The question here is at which strain along [11-20] under uniaxial stress the mean nearest-neighbour distance of TaNbCo6 (P-6m2) reaches 2.489 Å, within 0.002 Å. We answer it with PET-OMat-S calculations in UPET 0.3.1. Runs can be done at -1.5, -0.75, 0, +0.75 and +1.5 %, but not at any setting in between or beyond.

The first run, at 0 %, gives 2.502 Å.

Physics helps here: stretching a crystal usually moves its atoms apart. As the current value is too high, we move to -0.75 %. The result is 2.492 Å.

The change helped, just not enough, so we push on to -1.5 %. The result there is 2.483 Å.

None of the available settings works. The target of 2.489 Å falls between the results for the neighbours -1.5 % and -0.75 %, and both miss by more than the tolerance. Of the two, -0.75 % comes closest with 2.492 Å. A straight line between the results suggests about -1.00 %.